A crystal with the wanted defect formation energy among aluminium vacancies

You want to know which of 12 aluminium vacancies comes to a defect formation energy of 3.274 eV, give or take 0.400 eV. I work through them one at a time with PET-OMat-S+D3(BJ) in UPET 0.3.1.

Earlier calculations give the outward shift of the neighbours for each candidate, listed below.

```
candidate  crystal structure                                      defect  mean outward shift of neighbours (Å)
GaAl3N4                P-43m                Al vacancy, cell of 31 atoms                                 0.186
ScAl2InO6                 R3  Al vacancy (site 1 of 2), cell of 39 atoms                                 0.223
AlP                     Pa-3                Al vacancy, cell of 31 atoms                                 0.053
Al4GaInN6                 Cm  Al vacancy (site 2 of 4), cell of 35 atoms                                 0.197
Ti2AlCuO6                 R3                Al vacancy, cell of 39 atoms                                 0.179
AlIn3SbP3               Amm2                Al vacancy, cell of 31 atoms                                -0.393
Al5GaN6                 P3m1  Al vacancy (site 1 of 5), cell of 47 atoms                                 0.187
AlInCdO4                Imma                Al vacancy, cell of 27 atoms                                 0.325
AlGaInP3                  Cm                Al vacancy, cell of 35 atoms                                -0.271
Al4SeS3                 P3m1  Al vacancy (site 3 of 4), cell of 31 atoms                                -0.646
Al2InN3               Cmc2_1  Al vacancy (site 1 of 2), cell of 23 atoms                                 0.225
LaYAl2O6                 R32                Al vacancy, cell of 39 atoms                                 0.114
```

For aluminium vacancies, earlier results show the outward shift of the neighbours and the defect formation energy mostly rising together. I use this to pick the next candidate.

My first calculation is for the Al vacancy in AlInCdO4 and gives 11.325 eV. Since the result lies above the target, I pick the Al vacancy in AlIn3SbP3, whose outward shift of the neighbours is smaller at -0.393 Å. It gives 2.919 eV. This meets the target 3.274 eV within the tolerance, and the search ends with this crystal.